Screening crystals that contain gallium for a target transverse speed of sound

Among 11 crystals that contain gallium, we look for one whose transverse speed of sound is 3.3 km/s, give or take 0.1 km/s, using SevenNet-0 in SevenNet to calculate one candidate after another. Each candidate's volume per atom has been calculated before. The values are as follows.

```
candidate           volume per atom (Å³)
GaIn2As2P (I-4m2)                 26.430
Al2GaP3 (P3m1)                    20.860
Ga3InN4 (Pm-3m)                   10.906
ScGa3N4 (Pm-3m)                   10.314
GaIn3Sb4 (Pm-3m)                  27.945
Li2Ga2SO3 (Pc)                    13.205
AlGaCoRu (P4mm)                   12.838
AlGaAuSb3 (Imm2)                  30.472
Ti4Ga2FeCo5 (Amm2)                12.986
Sc4GaN5 (Immm)                    11.121
AlGaCu2O4 (Pnnm)                  10.788
```

Among crystals that contain gallium, a larger volume per atom has mostly gone with a lower transverse speed of sound in earlier results, and the search uses this to pick candidates.

The first candidate is AlGaAuSb3, with a transverse speed of sound of 1.2 km/s. That is too low, so the next candidate should have a smaller volume per atom: Li2Ga2SO3, at 13.205 Å³. It gives 2.9 km/s. The result lies below the target. We move to a crystal with a smaller volume per atom, AlGaCu2O4 (10.788 Å³), and get 3.2 km/s. That matches the target of 3.3 km/s within the tolerance, so the search ends with this crystal.